### Zr3MoN4 (Cmmm): setting the density by pressure

The goal is the pressure at which Zr3MoN4 (Cmmm) has a density of 7.604 g/cm³, to within 0.020 g/cm³. Runs use MACE-MPA-0 in MACE. Only the settings 0, 3, 6 and 12 GPa are available for runs.

A first run at 0 GPa yields 7.510 g/cm³. So far the result is too low. It is known that pressure raises the density, so 3 GPa is the next setting to try. It gives 7.598 g/cm³. With this result inside the tolerance, the search is complete.